**Setting the volume per atom of InN (zinc blende): a search over share of In replaced by Ga**

InN (zinc blende): the share of In replaced by Ga is sought at which the volume per atom equals 15.7 Å³ within 0.2 Å³. Runs use PBE+D3 in SIESTA. The available settings are limited to 0, 25, 50, 75 and 100 %.

First run, at 50 %: 13.8 Å³. Too low. With one run the direction is unknown, so a second run is made at 100 %: 11.7 Å³. A straight line through the last two runs reaches the target at about 5 %. The nearest available setting, 0 %, gives 16.2 Å³. The target lies between the results at 0 % and 50 %. Next run at 25 %, between the two: 15.0 Å³. The search stops with no accepted setting. The results for 0 % and 25 %, which are neighbouring settings, enclose the target of 15.7 Å³, but both miss the tolerance. 0 % gives the nearest value, 16.2 Å³. A linear estimate places the target near 10 %.